A target density among crystals of space group Amm2

Using SIESTA 5.4.2 with vdW-DF-cx, the workflow calculates the density of 14 crystals of space group Amm2 one by one until it finds a value of 6.62 g/cm³, within 0.30 g/cm³. The mean atomic mass of every candidate is already known and is listed in the table below.

| candidate | mean atomic mass (u) |
|---|---|
| AlGa3B2N6 | 28.5 |
| NaLaZr2O6 | 44.0 |
| ZnGeO3 | 37.2 |
| ZnSiO3 | 28.3 |
| Ni5AuSn2 | 91.0 |
| ZnSnO3 | 46.4 |
| BaSrTi2O6 | 41.7 |
| PbZrO3 | 69.3 |
| TaVS5 | 56.0 |
| Li4PC2N3 | 12.5 |
| Li4SiPCN3 | 14.1 |
| Li4Si2PN3 | 15.7 |
| TiWSi4 | 57.3 |
| Ti2AlCo2Ir | 72.1 |

Since, among crystals of space group Amm2, the density has mostly been higher where the mean atomic mass is higher, the workflow takes this into account when choosing the next candidate. The search starts with TaVS5, and the calculation gives 4.03 g/cm³. This is too low, so the next candidate should have a higher mean atomic mass. The choice is Ti2AlCo2Ir, whose mean atomic mass is 72.1 u, and it gives 9.01 g/cm³. Drawing a straight line through the two most recent results places the target near a mean atomic mass of 64.4 u. The nearest remaining crystal is PbZrO3, at 69.3 u, which yields 7.90 g/cm³. With the last result too high, TiWSi4 is chosen next for its lower mean atomic mass of 57.3 u. Its calculation gives 6.75 g/cm³. The result matches the target of 6.62 g/cm³ within the tolerance, so the search stops with this crystal.